Mean nearest-neighbour distance across crystals of four elements: a search for a target value

Which of 13 crystals of four elements has a mean nearest-neighbour distance of 2.17 Å, within 0.03 Å? We calculate the mean nearest-neighbour distance candidate by candidate with PET-OMat-S in UPET. The candidates and their known mean atomic mass are:

```
candidate     structure  mean atomic mass (u)
Mg2ZnTeSe2         Immm                 66.59
ZnCoNiO4           Imma                 35.29
HfCoPt2Si4           Pm                 92.49
TiV3SnC3           P3m1                 44.43
ZrSi2Ge2C          P3m1                 50.78
Cs2MnCoI6         P-3m1                114.11
CrCd2NiPt2          R3m                120.94
Ta2WMo3C6            Cm                 75.47
Cs2Cu2IBr5         Fmm2                 91.93
ZnCdSeS            Pmm2                 72.21
Zr3Hf3Al6C10       P3m1                 49.60
LaRe2SiC           Cmcm                110.29
Si7Ge3SnC5           Pm                 37.08
```

Earlier results indicate that, among crystals of four elements, the mean nearest-neighbour distance is mostly larger when the mean atomic mass is higher. We let this guide the search.

The search opens with Cs2Cu2IBr5. Its mean nearest-neighbour distance is 2.71 Å. This is too high, so we take a crystal with a lower mean atomic mass next: TiV3SnC3, whose mean atomic mass is 44.43 u. It gives 2.06 Å. A linear estimate from the last two results places the target near a mean atomic mass of 52.47 u. We take ZrSi2Ge2C, the closest remaining candidate at 50.78 u, and obtain 2.22 Å. From a linear estimate through the last two points, the target lies at a mean atomic mass of about 48.80 u. Zr3Hf3Al6C10, at 49.60 u, comes closest and returns 2.14 Å. That is within the tolerance, so the search has found its crystal.